The question is at which pressure the volume per atom of HfTiVN3 (P3m1) reaches 9.818 Å³, within 0.020 Å³. We answer it with r2SCAN calculations in VASP 6.6.1. The settings we can actually compute are 0, 4, 8 and 16 GPa, and no others.

The first run, at 0 GPa, gives 9.960 Å³. The value so far is too high. Since pressure lowers the volume per atom, the next setting to try is 8 GPa, and it gives 9.695 Å³. Drawing a line through the last two points puts the target near 4.3 GPa. We take 4 GPa, the closest option, and get 9.822 Å³. That is within the tolerance, so the search stops here.